I looked for the strain along [0001] under uniaxial stress at which the uniaxial stress of Si5Ge (P-3m1) hits -2.081 GPa (tolerance 0.400 GPa), using r2SCAN in VASP 6.6.1. Runs are only available at -2, -1, +1 and +2 %.

First run at +1 %, result 1.863 GPa. So far the result is too high. Because more stretching needs more tensile stress, the setting moves to -2 %, which gives -3.875 GPa. A straight line through the last two runs reaches the target at about -1.1 %. The nearest available setting is -1 %, which gives -1.931 GPa. This is within the tolerance, and the search is done.